The question for NaI (rock salt) is at which share of Na replaced by K its mean nearest-neighbour distance reaches 3.5002 Å, within 0.0100 Å. I am answering it with PET-OMAD-S calculations in UPET. My runs are restricted to 0, 25, 50, 75 and 100 %.

My first calculation was at 0 %. The result is 3.2043 Å. First run: extreme setting, value too low. Remaining settings lie on one side. Run at 25 % gives 3.2979 Å. The linear estimate from the last two runs is about 79 %. At 75 %, the nearest setting I can use, the result is 3.4394 Å. From a straight line through the two most recent points, the target should be near 96 %. Running at 100 %, the closest available setting, gives 3.5032 Å. That is close enough to the target of 3.5002 Å, and the search ends here.